Calculations with r2SCAN in GPAW 26.7.0 are used to search 9 crystals that contain iodine for one whose formation energy comes to −1.24 eV/atom, allowing a deviation of 0.03 eV/atom, with one candidate calculated at a time.

As a starting point, the table below collects the mean nearest-neighbour distance of each candidate, as obtained in earlier calculations.

```
candidate,structure,mean nearest-neighbour distance (Å)
K2IBr,P4/mmm,3.4366
Cs2TeI6,Fm-3m,3.2348
KBaI3,P4/mbm,3.4934
CsGeIBr2,P4/mmm,3.0498
RbI,CsCl type,3.8372
CsSnI2Cl,P4/mmm,3.1957
Ag2HgI4,I-4,2.8533
Rb2IBr,P4/mmm,3.5948
Na2IBr,P4/mmm,3.1127
```

Earlier results for crystals that contain iodine show that those with a larger mean nearest-neighbour distance mostly have a lower formation energy, and this trend guides the choice of candidates.

The search opens with CsSnI2Cl, for which the formation energy comes to −1.34 eV/atom.

Because the value is below the target, Na2IBr is tried next, since its mean nearest-neighbour distance of 3.1127 Å is smaller. It returns −1.74 eV/atom.

Against the rule of thumb, Na2IBr takes the value further from the target, so the mean nearest-neighbour distance evidently does not decide the outcome on its own. The search goes on from here. With the value too low, the next choice is Ag2HgI4, which has a smaller mean nearest-neighbour distance of 2.8533 Å and gives −0.48 eV/atom.

A straight line through the last two results puts the target at a mean nearest-neighbour distance of about 3.0098 Å. Among the remaining candidates, CsGeIBr2 comes nearest, with 3.0498 Å, and it gives −1.24 eV/atom.

This crystal is therefore the one that was sought, and the search ends here.